# Matching a target minimum direct gap within a set of crystals that contain gallium

Sequential PBE calculations in SIESTA 5.4.2 are used to identify, among 17 crystals that contain gallium, a crystal with a minimum direct gap of 2.9 eV within 0.1 eV.

From earlier calculations, the candidates have the following volumes per atom:

```
candidate,structure,volume per atom (Å³)
GaB3As4,R3m,16.541
Zn2Al3GaO8,R-3m,10.096
Al2GaIn2As5,C2,26.201
CsGaF4,I-4m2,21.413
GaInCu2S4,I-4,20.866
Al2Ga3Sb2As3,I-4m2,26.613
YGa2N3,Cm,14.050
Li3GaN2,I4_1/amd,12.003
AlGaCu2S4,I-4,19.320
Ga3AlAs4,R3m,24.146
AlGaS3,Cm,19.927
Ga3P2N,Cc,17.659
MgGa2O4,spinel,10.971
Ga5InP6,Cm,22.196
NbGaO4,Cmmm,11.380
Al3Ga2In2Sb7,I-4m2,32.230
Ga4SbP3,Cm,23.306
```

Among crystals that contain gallium, previous calculations indicate that those with a larger volume per atom mostly have a smaller minimum direct gap, which is used to select the next candidate. Initial candidate: AlGaCu2S4, with 1.3 eV. The result is too low. Next is a crystal with a smaller volume per atom: NbGaO4, with 11.380 Å³. It gives 1.5 eV. The last value lies below the target. Moving to a smaller volume per atom, Zn2Al3GaO8 (10.096 Å³) is calculated, and 3.4 eV is obtained. This is above the target, so the next candidate has a larger volume per atom: MgGa2O4, with a volume per atom of 10.971 Å³. It gives 2.9 eV. This crystal is therefore identified as the one sought, and no further candidates are examined.